## Finding the strain along [11-20] under uniaxial stress that gives Ga5As3P2 (R3m) a chosen minimum direct gap

PBEsol calculations in VASP are used to find the strain along [11-20] under uniaxial stress at which the minimum direct gap of Ga5As3P2 (R3m) equals 0.78 eV to within 0.01 eV. Runs are available at 0, +0.75, +1.5 and +2.25 % and at no other settings.

At +2.25 %, the starting point, the calculation yields 0.66 eV.
With the starting setting at the edge of what is available and its result below the target, the search can only proceed in one direction. It moves to +1.5 %, where the calculation returns 0.72 eV.
From the last two results, a linear estimate places the target at roughly +0.75 %. The run at +0.75 %, the nearest available setting, yields 0.78 eV.
The result is close enough to the target of 0.78 eV, and no further runs are needed.